Among 12 crystals that contain magnesium, one with a density within 0.1 g/cm³ of 3.4 g/cm³ is sought. Calculations with PBEsol in VASP are run for one candidate at a time.

The mean atomic mass is already known for every candidate and is listed below.

```
candidate           mean atomic mass (u)
MgH2 (Pa-3)                            9
LuMg6Hf (P-6m2)                       62
Mg4PbS5 (I4/mmm)                      46
BaMgCdTeO6 (F-43m)                    50
Mg2Mn3AlS8 (R-3m)                     35
Mg3ZnSiGeO8 (P3m1)                    26
MgCd3S4 (P-43m)                       61
Li2MgAg (P4/mmm)                      37
MgZn2SnO4 (P1)                        42
MgAg (R-3m)                           66
MgHfCu2Se4 (P-3m1)                    81
Mg2AsO5 (Pnnm)                        25
```

Among crystals that contain magnesium, a higher mean atomic mass has mostly gone with a higher density in earlier results, and the search uses this as a guide.

First in line is MgCd3S4, with a density of 4.2 g/cm³. The result exceeds the target. Moving to a lower mean atomic mass, the next candidate is Mg4PbS5 (46 u), which gives 4.0 g/cm³. With the result too high, Li2MgAg follows, having a lower mean atomic mass of 37 u. It gives 3.5 g/cm³. This crystal is the one that was looked for, found after three runs.